Out of 13 films that contain oxygen, we want the one with an electron affinity of 2.48 eV, within 0.10 eV. Candidates are calculated in turn with rSCAN, using VASP 6.6.1. We used structures already relaxed with PBE and did not relax them again. The table shows the band gap of every candidate, taken from earlier calculations.

| candidate | crystal structure | film | band gap (eV) |
|---|---|---|---|
| LiBO2(110) | I-42d | 6.0 Å | 6.1 |
| ZrO2(100) | I4_1/amd | 10.1 Å | 4.2 |
| Y2O3(010) | Pbcn | 5.8 Å | 3.1 |
| PrClO(100) | P4/nmm | 4.0 Å | 1.1 |
| MgO(10-10) | P6_3/mmc | 18.3 Å | 3.6 |
| MgZnO2(11-20) | R-3m | 9.1 Å | 1.5 |
| ZrTiO4(100) | – | 8 Å, O at the surface | 3.3 |
| In2Si2O7(110) | C2/m | 15.7 Å | 2.7 |
| TaAlO4(110) | I4_1md | 9.2 Å | 3.5 |
| SnSiO4(100) | P2_1 | 9.3 Å | 3.0 |
| BaWO4(001) | I4_1/a | 9.7 Å | 4.8 |
| ZnBeO2(11-20) | P3m1 | 5.9 Å | 3.0 |
| HfO2(010) | Pca2_1 | 10.1 Å | 3.9 |

For films that contain oxygen, earlier results point to a pattern: when the band gap is larger, the electron affinity is mostly smaller. We choose candidates with that in mind.

For MgO(10-10), the first candidate, the electron affinity is 1.94 eV. Below the target, so a smaller band gap is next: Y2O3(010) with 3.1 eV. Result: 2.54 eV. That matches the target 2.48 eV within the tolerance, so this is the crystal we wanted.